Matching a chosen density of states near the Fermi level among crystals with the half-Heusler structure that contain silicon: a worked exercise

We are given 12 crystals with the half-Heusler structure that contain silicon. We look for one whose density of states near the Fermi level equals 1.12 states/eV per atom to within 0.04 states/eV per atom. Each candidate is calculated separately with r2SCAN in GPAW. For all candidates, the mean atomic mass is known in advance. The values are as follows.

\begin{tabular}{lr}
\hline
candidate & mean atomic mass (u) \\
\hline
TiCoSi & 45.0 \\
NiPdSi & 64.4 \\
HgPtSi & 141.3 \\
CoWSi & 90.3 \\
PtSiPb & 143.5 \\
TiVSi & 42.3 \\
ZnPtSi & 96.2 \\
VNiSi & 45.9 \\
VPtSi & 91.4 \\
CdPtSi & 111.9 \\
PtMoSi & 106.4 \\
CoNiSi & 48.6 \\
\hline
\end{tabular}

For crystals with the half-Heusler structure that contain silicon, earlier results link the mean atomic mass to the density of states near the Fermi level. A higher mean atomic mass mostly comes with a lower density of states near the Fermi level. The search follows this trend. The first candidate is CdPtSi. Its density of states near the Fermi level comes out as 0.40 states/eV per atom. The result falls short of the target. The next candidate should have a lower mean atomic mass. We take CoNiSi, whose mean atomic mass is 48.6 u, and obtain 1.15 states/eV per atom. That is close enough to 1.12 states/eV per atom. This crystal is our answer.